# YAlGaN3 (Imm2): finding the biaxial strain in the (001) plane for a given volume per atom

The task is to find the biaxial strain in the (001) plane at which YAlGaN3 (Imm2) has a volume per atom of 11.288 Å³, within 0.020 Å³. The runs use PET-OMat-S in UPET 0.3.1. The calculations can be done at 0, +0.8, +1.6 and +2.4 % and at no other setting.

A first calculation at 0 % yields 11.155 Å³.

Because stretching a crystal usually gives it more volume and the current value is too low, the next setting to try is +0.8 %. This yields 11.300 Å³. The target was 11.288 Å³. This result is within the tolerance, so the search ends.